Using UPET and PET-OMat-S, the mean nearest-neighbour distance is calculated for candidates from a set of 10 crystals that contain silver, one at a time, until a value within 0.010 Å of 2.901 Å is found.

Known values of mean atomic mass for all candidates:

| candidate | mean atomic mass (u) |
|---|---|
| Co2CuAg (P3m1) | 72.32 |
| TaCo2Ag (P4/mmm) | 101.67 |
| InNiAg (I4mm) | 93.79 |
| AgRh3 (Cu3Au type) | 104.15 |
| InAg2Au (Heusler) | 131.88 |
| Sr2AgAuAs2 (P-6m2) | 104.99 |
| InCu2Ag (P-6m2) | 87.45 |
| CaCoAgAs2 (I-4m2) | 71.34 |
| AgMo (CsCl type) | 101.91 |
| ZrAg5 (F-43m) | 105.10 |

Selection rule, valid for crystals that contain silver: a higher mean atomic mass mostly indicates a larger mean nearest-neighbour distance, according to earlier results.

Run 1, InCu2Ag: 2.562 Å. To raise the result, InAg2Au is chosen, whose mean atomic mass is higher (131.88 u). Its value is 2.905 Å. The value lies within the tolerance around the target of 2.901 Å, so this crystal is the one sought.